The aim is to find the share of Sc replaced by Pb at which the lattice parameter c of Sc2O3 (R-3c) reaches 14.3580 Å, to within 0.0100 Å. This is answered with PET-OMat-S calculations in UPET. The set of permitted settings is limited to 0, 3.57, 6.25 and 25 %, and any run must use one of these.

The search begins at 3.57 %, where the value is 14.3983 Å.

Too high so far. A second run, needed to establish the direction, is made at 25 % and returns 14.6283 Å.

The change was in the wrong direction. A run on the opposite side, at 0 %, gives 14.3555 Å.

This falls within tolerance, so the search is complete after three runs.

If the runs are interpolated, 14.3580 Å itself would be reached at about 0.21 %.